**Finding the biaxial strain in the (100) plane at which VOF3 (Pnc2) reaches a target strain normal to the plane**

We look for the biaxial strain in the (100) plane at which VOF3 (Pnc2) has a strain normal to the plane of 0.36 %. A difference of 0.03 % is allowed. The runs use PET-OMat-S+D3(BJ) in UPET. We can only run the calculation at -1.5, -0.75, +0.75 and +1.5 %. No other settings are available.

The first setting is +1.5 %. It gives -0.22 %. With the value too low, and knowing that a crystal that is stretched in a plane usually gets thinner across it, we choose -0.75 %. This run gives 0.16 %. A straight line through the last two runs reaches the target at about -1.93 %. The nearest available setting is -1.5 %. It gives 0.35 %. The value matches 0.36 % within the tolerance, and no further run is needed.

The runs are summed up in the table that follows. They appear in the order in which they were made.

| strain (%) | normal strain (%) |
|---|---|
| 1.5 | -0.22 |
| -0.75 | 0.16 |
| -1.5 | 0.35 |